Which biaxial strain in the (10-10) plane brings the minimum direct gap of Si2SnC3 (P3m1) to 2.025 eV? We accept results within 0.050 eV. Each run is done with GPAW 26.7.0 at the PBE level. Runs are only possible at -1.2, 0, +1.2 and +2.4 %.

The first run, at 0 %, gives 2.390 eV. The result lies above the target. A second run at +2.4 % should show the direction. It gives 1.869 eV.

The last two runs suggest, by a straight line, a setting of about +1.7 %. The closest we can use is +1.2 %. It gives 2.129 eV. The search ends without a match. The target, 2.025 eV, falls between the results for the neighbouring settings +1.2 % and +2.4 %. Both miss it by more than the tolerance. +1.2 % comes closest, at 2.129 eV. Interpolating linearly gives about +1.7 %.

Here is the full list of runs. The order is the order in which they were made.

| strain (%) | minimum direct gap (eV) |
|---|---|
| 0 | 2.390 |
| 2.4 | 1.869 |
| 1.2 | 2.129 |